Which strain along [100] under uniaxial stress brings the density of TeO2 (P2_12_12_1) to 5.144 g/cm³? We accept results within 0.005 g/cm³. Each run is done with VASP at the PBE level. Runs can be done at 0, +0.8, +1.6 and +2.4 % and nowhere else. Any answer has to come from one of these settings.

Run 1 is at 0 % and gives 5.253 g/cm³. The search stands at a value that is too high. It is known that stretching a crystal usually lowers its density. Following that, the next setting is +0.8 %. It gives 5.218 g/cm³. From a linear estimate, the target lies at about +2.49 %. We pick +2.4 %, the nearest available setting, and get 5.147 g/cm³. The result falls within the tolerance. The search is done, with three runs in total.